**Setting the elastic constant C33 of GaInN2 (R-3m) by adjustment of strain along [0001] under uniaxial stress**

Calculations with PBEsol in Quantum ESPRESSO 7.5 are used to find the strain along [0001] under uniaxial stress that brings the elastic constant C33 of GaInN2 (R-3m) to 404.74 GPa within 0.90 GPa. Calculations are available only at the following settings: 0, +1, +2 and +3 %.

The search begins at 0 %, which gives 415.75 GPa.
The first run used the setting at one end of the available range, and its result was too high. Only settings on one side therefore remain, and the next run uses +2 %. It gives 404.21 GPa.
This satisfies the tolerance, and the search is concluded.
An interpolation between the runs places the exact value of 404.74 GPa at approximately +1.91 %.